Which of 8 crystals of the WC type has a shear modulus of 148.5 GPa within 8.0 GPa? To answer this, the shear modulus was calculated candidate by candidate using PBEsol in the unnamed code. Earlier calculations give the following values of the formation energy for the candidates.

```
candidate,formation energy (eV/atom)
CoRh,0.07
TaN,-1.33
MoC,-0.23
AuPt,0.05
RhW,-0.08
WC,-0.25
CuRh,0.11
CuAg,0.14
```

For crystals of the WC type, earlier results indicate that the shear modulus tends to be lower when the formation energy is higher. This was used to select the next candidate. Starting with CuRh, the shear modulus comes out as 79.4 GPa. The result is too low. The next candidate, MoC, has a lower formation energy (−0.23 eV/atom) and gives 259.7 GPa. Linear estimate: a formation energy of about −0.02 eV/atom. Nearest remaining candidate: RhW, with −0.08 eV/atom. Result: 118.5 GPa. The search ended without a match. From the results obtained and the selection rule, the target crystal is expected to have a formation energy between −0.23 eV/atom and −0.08 eV/atom, but none of the untried candidates falls in this interval. The closest value was obtained for RhW, at 118.5 GPa.